# Crystals of space group Cc selected by their effective hole mass

Among 13 crystals of space group Cc, we search for one whose effective hole mass equals 0.26 mₑ to within 0.05 mₑ. Each candidate is calculated in turn with r2SCAN in VASP 6.6.1. Earlier calculations provide the band gap for all of the candidates, summarised in the table that follows.

| candidate | band gap (eV) |
|---|---|
| Na4GeO3 | 2.26 |
| ZnCd3HgSe5 | 0.74 |
| ZnSiAsP | 1.43 |
| Zn2P3C2N | 1.16 |
| AgHgBiS3 | 1.44 |
| Si5GeN8 | 4.85 |
| CdSnAsP | 0.34 |
| AlAgSeS | 2.11 |
| Ga2Se3 | 1.60 |
| Cu2SiSe3 | 0.69 |
| GaIn2AsP2 | 0.97 |
| Al3GaSb4 | 1.11 |
| AlGaInSb3 | 0.75 |

Earlier results give a useful pointer here: among crystals of space group Cc, those with a larger band gap tend, in most cases, to have a larger effective hole mass as well. For AlAgSeS, the first candidate, the calculated effective hole mass is 0.61 mₑ. As the value is too high, the next candidate should have a smaller band gap. For ZnSiAsP, with 1.43 eV, the calculation gives 0.24 mₑ. That crystal meets the target within the tolerance, so the search concludes here, having taken two runs.